**The biaxial strain in the (001) plane at which Hf2NiCu (Amm2) attains a given mean nearest-neighbour distance**

Calculations with PBEsol in VASP serve to find the biaxial strain in the (001) plane at which the mean nearest-neighbour distance of Hf2NiCu (Amm2) equals 2.6180 Å within 0.0010 Å. Calculations are available only at -1, -0.5, 0, +0.5 and +1 %.

The initial run at 0 % yields 2.6111 Å. Since stretching a crystal usually moves its atoms apart and the present value is too low, +1 % is the natural next setting. It yields 2.6234 Å. A linear estimate from the last two runs puts the target near +0.56 %. The closest setting available is +0.5 %, which gives 2.6185 Å. The search thus ends after three runs, the target of 2.6180 Å being met within the tolerance.